## A search among crystals that contain indium for a chosen elastic constant C12

Among 11 crystals that contain indium, which one has an elastic constant C12 of 102 GPa to within 3 GPa? We calculate the elastic constant C12 with MACE-MPA-0 in MACE, taking one candidate at a time.

As a starting point, earlier calculations supply the mean nearest-neighbour distance of each candidate, summarised below.

| candidate | structure | mean nearest-neighbour distance (Å) |
|---|---|---|
| In2NiCu2Au | P3m1 | 2.679 |
| GaIn2Sb3 | I-4m2 | 2.782 |
| InCo4Ge3 | R3 | 2.409 |
| In2CdS4 | I-4 | 2.513 |
| Y2ScInN4 | R-3m | 2.365 |
| InCo4Ni2Sb | R-3m | 2.514 |
| ScAl2InS6 | R3 | 2.455 |
| InAg5SbO6 | P312 | 2.154 |
| In2Au2Sn | P-3m1 | 2.861 |
| Sc2Ga5InN8 | P-42m | 2.007 |
| In4CuAg | I422 | 2.878 |

To guide the choice, we rely on earlier results for crystals that contain indium: in these, a larger mean nearest-neighbour distance is mostly found together with a lower elastic constant C12. For In4CuAg, the first candidate, the calculation yields 47 GPa. To raise the value, the next candidate is ScAl2InS6, with a smaller mean nearest-neighbour distance, namely 2.455 Å. Its result is 69 GPa. Since the value is too low, we choose InAg5SbO6, which has a smaller mean nearest-neighbour distance of 2.154 Å. The calculation yields 83 GPa. This is too low, so the next candidate should have a smaller mean nearest-neighbour distance. We take Sc2Ga5InN8, with a mean nearest-neighbour distance of 2.007 Å, and obtain 102 GPa. This crystal therefore meets the target of 102 GPa within the tolerance, and the search ends after four runs.